## W2Si3Ge (Imma): finding the pressure for a given mean nearest-neighbour distance

Search for the pressure that brings the mean nearest-neighbour distance of W2Si3Ge (Imma) to 2.6145 Å, within 0.0010 Å. The values are calculated with PET-OMat-S in UPET 0.3.1. The set of possible settings is fixed. It consists of 0, 1.5, 3 and 6 GPa.

A first calculation at 0 GPa yields 2.6195 Å. Because pressure usually brings the atoms closer together and the current value is too high, the next setting to try is 1.5 GPa. This yields 2.6142 Å.

The tolerance is met. The search stops here. Interpolation between the runs puts exactly 2.6145 Å at about 1.42 GPa.